## Finding the strain along [100] under uniaxial stress at which CoNi2Pd (C2/m) reaches a target density

In this protocol the strain along [100] under uniaxial stress is varied until the density of CoNi2Pd (C2/m), calculated with EAM in LAMMPS, matches 9.71 g/cm³ within 0.01 g/cm³. Within the present set of calculations, the setting can take only the values -1, 0, +1 and +2 %, and values in between are not accessible.

The first run, at 0 %, gives 9.68 g/cm³. As the current result is too low and stretching a crystal usually lowers its density, the search continues on the side this indicates, with -1 %. That run gives 9.71 g/cm³. The result therefore agrees with the target of 9.71 g/cm³ within the tolerance, and no further runs are needed.